The task is to find the biaxial strain in the (001) plane at which AlP (zinc blende) has a strain normal to the plane of -0.9 %, to within 0.2 %. I use PBEsol in SIESTA for the runs. The available settings are -2, -1, +1 and +2 %. I cannot run the calculation at any other value.

At -1 %, the first calculation yields 1.0 %. At this point the result was too high. It is known that a crystal that is stretched in a plane usually gets thinner across it, so the next run used +2 % and gave -2.1 %. A linear estimate from the last two runs puts the target near +0.8 %, so I run at +1 %, the closest setting available. It gives -1.0 %. The value is within the tolerance, which completes the search in three runs.